For TaNbC2 (P-6m2), the question is what pressure gives a volume per atom of 10.58 Å³, within 0.03 Å³. Runs at different settings were calculated in VASP 6.6.1 with r2SCAN. Calculations can only be carried out at the following settings: 0, 5, 10 and 20 GPa.

The value at 0 GPa, the first setting tried, is 11.17 Å³. At this stage the value is too high. Since pressure lowers the volume per atom, the search moved to 5 GPa, and the calculation there gave 11.01 Å³. A straight line through the last two runs reaches the target at about 18.4 GPa. The nearest setting available is 20 GPa, which gives 10.57 Å³. This meets the target of 10.58 Å³ within the tolerance, and the search ends.